Tuning the Debye temperature of BSb (zinc blende) by share of Sb replaced by As

I wanted to know at which share of Sb replaced by As the Debye temperature of BSb (zinc blende) reaches 503 K, within 7 K. I answered this with calculations using LDA in CP2K. The answer has to come from runs at 0, 25, 50, 75 and 100 %, as I cannot run at any other setting.

A first calculation at 0 % gives 486 K. The first run was at an extreme setting and gave a value that was too low. Only settings on one side of it remain, so I continued with 50 %, which gives 567 K. The target lies between the results at 0 % and 50 %, so I ran 25 %, which lies between them. It gives 522 K. No available setting meets the target. The results for the neighbouring settings 0 % and 25 % enclose 503 K, yet both fall outside the tolerance. I list 0 % as the closest, with 486 K, and linear interpolation between the two gives about 12 %.

All runs are collected in the following table in the order in which they were carried out.

| share replaced (%) | elastic Debye temperature (K) |
|---|---|
| 0 | 486 |
| 50 | 567 |
| 25 | 522 |